This section determines the biaxial strain in the (0001) plane at which Zn3TeS2 (P3m1) attains a mean nearest-neighbour distance of 2.335 Å, within 0.001 Å, using LDA calculations carried out in VASP 6.6.1. Calculations are available at -2, -1, 0, +1 and +2 % and at no other settings.

A first calculation is made at -2 % and returns 2.329 Å. The value so far is too low. Since stretching a crystal usually moves its atoms apart, the next setting is 0 %, which gives 2.341 Å.

Fitting a straight line to the last two runs gives an estimate of about -1.0 % for the target. With -1 % as the nearest available setting, the result is 2.335 Å. Thus -1 % is the setting sought, with a value of 2.335 Å, found after three runs.

The complete sequence of runs, as carried out, is summarised in the following table.

\begin{tabular}{lr}
\hline
strain (\%) & mean nearest-neighbour distance (Å) \\
\hline
-2 & 2.329 \\
0 & 2.341 \\
-1 & 2.335 \\
\hline
\end{tabular}